## Finding the share of Nb replaced by Ta at which Nb (bcc) reaches a given density

For Nb (bcc), a density of 15.03 g/cm³ is wanted, with a tolerance of 0.40 g/cm³. The share of Nb replaced by Ta is changed from run to run, and the density is calculated each time with PBEsol in the unnamed code. It should be kept in mind that runs are possible at 0, 25, 50, 75 and 100 % and at no other settings.

The search is started at 0 %, where 8.81 g/cm³ is obtained. A value that is too low was found at the first setting, which lies at the edge of the available range. All remaining candidates are on one side of it. 25 % is therefore chosen, and the result is 10.87 g/cm³. From the last two runs, a straight line gives about 75 % for the target. The closest available setting, 75 %, is chosen, and 14.98 g/cm³ is found. The target is therefore met within the tolerance, and the search ends here after three runs.

A complete list of the runs, in the order in which they were made, is given below.

```json
[
  {"share replaced (%)": 0, "density (g/cm³)": 8.81},
  {"share replaced (%)": 25, "density (g/cm³)": 10.87},
  {"share replaced (%)": 75, "density (g/cm³)": 14.98}
]
```